The aim was to find the biaxial strain in the (110) plane for which the strain normal to the plane of AuPd3 (Cu3Au type) equals -1.45 % to within 0.20 %. To this end, PET-OMAD-S calculations were run with UPET. For this search, computations are limited to the settings -2, -1, +1 and +2 %.

The search was started at +1 %. The result was -1.05 %.

A value that is too high has been obtained up to this point. Since a crystal that is stretched in a plane usually gets thinner across it, the setting +2 % is selected next, and the result is -1.96 %. No setting is found that meets the tolerance. The results for the neighbouring settings +1 % and +2 % enclose the target of -1.45 % without reaching it closely enough. The best result, -1.05 %, is recorded for +1 %. Linear interpolation gives about +1.4 % as the point where the target would be met.